Effect of pressure on the volume per atom of AlGaCO (R3m), with a target value in view

At which pressure does the volume per atom of AlGaCO (R3m) reach 10.926 Å³, within 0.080 Å³? I answer this with PBE calculations in CP2K. Available settings: 0, 5, 10 and 20 GPa. Calculations at other settings are not possible.

My first run is at 0 GPa. It gives 12.452 Å³.
The value so far is too high. Since pressure lowers the volume per atom, I moved to 10 GPa, which gives 11.499 Å³.
A straight line through the last two runs reaches the target at about 16.0 GPa. The nearest available setting is 20 GPa, which gives 10.876 Å³.
The value is close enough to 10.926 Å³, so I end the search after three runs.